Objective: one of 12 crystals of three elements with a mean nearest-neighbour distance of 1.940 Å, to within 0.040 Å. Method: PBE in VASP 6.6.1, one candidate per run.

The candidates and their known mean atomic mass:

| candidate | structure | mean atomic mass (u) |
|---|---|---|
| CePdBi | half-Heusler | 152 |
| CsMgF3 | cubic perovskite | 43 |
| Sr4PdO6 | R-3c | 50 |
| TaSi4C5 | Cm | 35 |
| Lu3Sc2N5 | R-3m | 68 |
| AlTlNi2 | P4/mmm | 87 |
| Cd4Te3Se | P-43m | 114 |
| Ti3GeO8 | Immm | 29 |
| Sb2TeS2 | I4/mmm | 87 |
| TiNbGe2 | Pmmm | 72 |
| MnNiSb2 | P-3m1 | 89 |
| MgZn3Se4 | P3m1 | 67 |

Among crystals of three elements, previous calculations indicate that those with a higher mean atomic mass mostly have a larger mean nearest-neighbour distance, which is used to select the next candidate.

The first calculation, for Lu3Sc2N5, yields 2.322 Å.

Since the result is too high, the next candidate has a lower mean atomic mass. Ti3GeO8, with 29 u, gives 1.938 Å.

This crystal meets the criterion. The search ends after two runs.